Given 15 crystals that contain magnesium, we look for one whose band gap equals 6.45 eV within 0.30 eV, calculating candidates one by one with PBEsol in VASP 6.6.1. The crystal structures were relaxed beforehand with PBE.

The candidates and their known mean atomic masses:

```
candidate     structure  mean atomic mass (u)
Ca6MgAu            C2/m                 57.72
CaMg2HgTe4          R3m                 99.96
MgZnCd4PdPt        Fmm2                105.10
MgSiP2           Pna2_1                 28.58
Mg4ZnO5            R-3m                 24.26
NaMgAs           P4/nmm                 40.74
Rb2CaMgF6         Fm-3m                 34.93
MgZnSe2            P3m1                 61.91
MgPtO2             R-3m                 62.85
SrMgF4           P4/mmm                 31.32
MgZn2Cd2CoO6         Cm                 44.57
MgF2               Imma                 20.77
MgZn2SnO4         P-42m                 42.22
MgZn3CdS5           R3m                 49.32
Mg2Al3InO8           Cm                 26.60
```

The choice is guided by a trend seen in earlier results for crystals that contain magnesium: a higher mean atomic mass mostly comes with a smaller band gap. For CaMg2HgTe4, the first candidate, the calculation gives 0.00 eV. The result falls short of the target. We therefore choose SrMgF4, whose mean atomic mass is lower (31.32 u), and obtain 5.49 eV. The result is below target, so a lower mean atomic mass is called for. MgF2 has 20.77 u and comes out at 6.43 eV. The search therefore ends with this crystal.